At what strain along [100] under uniaxial stress does TiAl (P4/nmm) arrive at a mean nearest-neighbour distance of 2.793 Å, give or take 0.002 Å? The search below answers this with MEAM calculations in LAMMPS 22 Jul 2025. Because runs can only be performed at -1.5, -1, -0.5 and 0 %, the question comes down to choosing among these settings.

To begin with, a run at 0 % gives 2.836 Å. So far the result is too high. Physics offers a guide here: stretching a crystal usually moves its atoms apart. Following that hint, the next run uses -1 % and yields 2.807 Å.

On a linear estimate, the target lies at about -1.48 %. The nearest setting that can be used is -1.5 %, and it gives 2.793 Å. That is within the tolerance, so the search ends there, after three runs.

For reference, all of these runs are collected here in the sequence in which they were made.

```
strain (%)  mean nearest-neighbour distance (Å)
0                                         2.836
-1                                        2.807
-1.5                                      2.793
```